# Adjustment of biaxial strain in the (001) plane to reach the required mean nearest-neighbour distance of LiV2O4 (spinel)

Calculations with r2SCAN in VASP 6.6.1 were run to find the biaxial strain in the (001) plane that brought the mean nearest-neighbour distance of LiV2O4 (spinel) to 1.949 Å within 0.001 Å. Runs were restricted to -1.5, -0.75, 0, +0.75 and +1.5 %.

Run one was done at 0 % and gave 1.940 Å. Because stretching a crystal usually moves its atoms apart, and because the value so far was too low, the search continued with +0.75 %. This run gave 1.945 Å. A straight line through the last two runs reached the target at about +1.35 %. The nearest available setting was +1.5 %, which gave 1.949 Å. This was within the tolerance, and the search ended after three runs.